For NiPd (R-3m), the thickness of a film with (11-20) faces is to be found at which the mean nearest-neighbour distance equals 2.550 Å within 0.002 Å. Runs are made with EAM in LAMMPS. The available settings are restricted to 5.3, 6.6, 8 and 9.3 Å.

The initial run is carried out at 5.3 Å and gives 2.517 Å. The first run was made at an extreme of the available settings, and the value obtained was too low. Only the settings on one side therefore remain, and 6.6 Å is taken next. It gives 2.543 Å.

The result moved toward the target without reaching it. Continuing to 8 Å gives 2.549 Å. The result agrees with the target, 2.550 Å, to within the tolerance. The search is therefore stopped.